# Which of the crystals with the rutile structure has the wanted band gap

Among 8 crystals with the rutile structure, one with a band gap of 4.4 eV, within 0.2 eV, is sought. Calculations with r2SCAN in the unnamed code are run one candidate at a time.

The volume per atom of every candidate is known from earlier calculations. We list them below.

```
candidate,volume per atom (Å³)
Pb2P,32.08
TiO2,10.41
PbF2,20.43
HgBr2,32.77
InSb2,33.98
Sn2P,28.01
MgF2,10.88
TiTe2,28.64
```

For crystals with the rutile structure, earlier results link the volume per atom and the band gap. A larger volume per atom mostly means a smaller band gap. The choice of candidates follows this rule. First, HgBr2 is calculated. The result is 1.2 eV. Too low. A crystal with a smaller volume per atom is next. PbF2 has 20.43 Å³ and gives 4.0 eV. Since the value is too low, we move to a smaller volume per atom. The candidate is MgF2 (10.88 Å³), which gives 8.1 eV. This search closes without a result. The target is 4.4 eV. The results so far place the wanted volume per atom between 10.88 Å³ and 20.43 Å³. No untried candidate has a value there. The best result was 4.0 eV, for PbF2.